The question was at which share of Cd replaced by Be the lattice parameter c of CdSe (wurtzite) reached 6.96 Å, within 0.01 Å. I answered it with calculations using PBEsol in GPAW 26.7.0. Runs were possible at 0, 5.56, 12.5 and 25 % and at no other settings.

Starting at 25 %, I got 6.88 Å. The result from the first run, made at an end setting, was too low. Because no setting existed past that end, the search could only continue in one direction, and 12.5 % gave 6.89 Å. The step was in the right direction but too small. Going further to 5.56 % gave 6.96 Å. The result was within the tolerance, which ended the search after three runs.